Find which of 10 crystals of space group I-42m has a formation energy within 0.10 eV/atom of -2.46 eV/atom. Each candidate is calculated in turn, using SevenNet-0 in SevenNet.

The following table lists the volume per atom for each candidate, taken from earlier calculations.

| candidate | volume per atom (Å³) |
|---|---|
| BaHf2PbO6 | 14.51 |
| Ba3Sr3Pb2SO | 34.54 |
| Zn2InAgSe4 | 26.28 |
| LiLaSn2O6 | 13.06 |
| FeCu2SnS4 | 19.99 |
| KTi2BiO6 | 12.08 |
| BaSrHf2O6 | 14.40 |
| LaLuAl2O6 | 10.58 |
| ZnAg2SnS4 | 23.67 |
| BaSn2PbO6 | 14.36 |

Among crystals of space group I-42m, a larger volume per atom has mostly gone with a higher formation energy in earlier results, and we use this to choose.

Candidate 1 is BaSn2PbO6, with a formation energy of -1.83 eV/atom. Above target, so the next candidate has a smaller volume per atom. This is LaLuAl2O6, at 10.58 Å³, giving -3.31 eV/atom. A linear estimate from the last two results gives a volume per atom of roughly 12.75 Å³. The closest remaining candidate is LiLaSn2O6, at 13.06 Å³, which gives -2.09 eV/atom. The linear estimate for the volume per atom is about 12.31 Å³. The nearest candidate left is KTi2BiO6 (12.08 Å³), giving -2.42 eV/atom. That matches the target within the tolerance, and the search is complete after four runs.